The strain along [0001] under uniaxial stress is adjusted until the mean nearest-neighbour distance of Ta2Si3C5 (P3m1) lies within 0.001 Å of 1.964 Å. Each run uses PBE as implemented in VASP. Each calculation must use one of the settings -0.75, 0, +0.75 and +1.5 %. Settings outside this list are not available.

The first run, at +1.5 %, gives 1.968 Å. The last result was too high. The correction follows from the fact that stretching a crystal usually moves its atoms apart. The next run was made at 0 %. This gave 1.959 Å. Drawing a straight line through the last two points places the target near +0.83 %. At +0.75 %, the nearest setting, the result is 1.964 Å. This value is within the tolerance. The search ends after three runs.